**Locating a crystal with a given minimum direct gap among crystals that contain nitrogen**

Among 13 crystals that contain nitrogen, which one has a minimum direct gap of 1.98 eV, to within 0.20 eV? Each candidate is calculated in turn with G0W0@PBE, using VASP. The geometries come from an earlier relaxation with PBEsol. The table below lists the mean atomic mass of each candidate, which is already known.

```
candidate,structure,mean atomic mass (u)
KNO2,Cm,21.3
AlN,rock salt,20.5
ZrNF,half-Heusler,41.4
AlGa2BN4,P3m1,29.2
MgSnN2,I-42d,42.8
YAlGaN3,Cm,37.9
InAlN2,Pmn2_1,42.5
Al2GaN3,I-4m2,27.6
MgBe2N2,P-3m1,14.1
ScGaN2,P-4m2,35.7
ScAl2InN4,P2/m,33.7
LiNO2,Imm2,13.2
YSc2GaN4,Pmmm,38.1
```

Among crystals that contain nitrogen, a higher mean atomic mass has mostly gone with a smaller minimum direct gap in earlier results. This helps us decide which candidate to try. For LiNO2, the first candidate, the calculated minimum direct gap is 5.69 eV. Too high. A higher mean atomic mass should help, so ScAl2InN4 is next, with a mean atomic mass of 33.7 u. It gives 3.20 eV. The value lies above the target, and the next choice is therefore ZrNF, with a higher mean atomic mass of 41.4 u. Its result is 5.02 eV. Against expectation, the result for ZrNF is further from the target. This shows that the mean atomic mass alone does not determine the outcome. We continue the search. To bring the value down, we pick a crystal with a higher mean atomic mass: MgSnN2, at 42.8 u. This gives 1.88 eV. MgSnN2 gives 1.88 eV, which meets the target of 1.98 eV. That completes the search after four runs.